The question addressed here is what share of Pd replaced by Ni gives Pd4SiGe3 (P2_1/m) a longitudinal speed of sound of 5.31 km/s, allowing a deviation of 0.03 km/s. It is answered by calculations with PET-OMat-S in UPET. Only the following settings can be computed: 25, 62.5, 75 and 100 %.

Starting at 25 %, the calculation returns 4.74 km/s. The value from the first run, taken at an end of the range, was too low. Since the search cannot go further in that direction, it proceeds to 75 %, where the value is 5.09 km/s. Since the last change was in the correct direction but insufficient, 100 % is tried next and yields 5.32 km/s. The tolerance is satisfied with this run, which concludes the search after three runs.